We seek the pressure at which HfTi2TaSi4 (Pmmm) has a lattice parameter c of 7.42 Å, within 0.01 Å. The answer comes from PBEsol calculations in VASP. The available settings are 0, 4, 8, 12 and 16 GPa. No others can be used.

The search begins at 4 GPa, with a result of 7.51 Å. The value so far is too high. It is known that pressure usually shortens the lattice parameters. The next run therefore used 12 GPa and gave 7.45 Å. A linear estimate from the last two runs points to about 16.0 GPa. We run the closest setting, 16 GPa, and get 7.42 Å. The value falls within the tolerance. The search took three runs in all.

The runs are collected below in the order in which they were done.

| pressure (GPa) | c (Å) |
|---|---|
| 4 | 7.51 |
| 12 | 7.45 |
| 16 | 7.42 |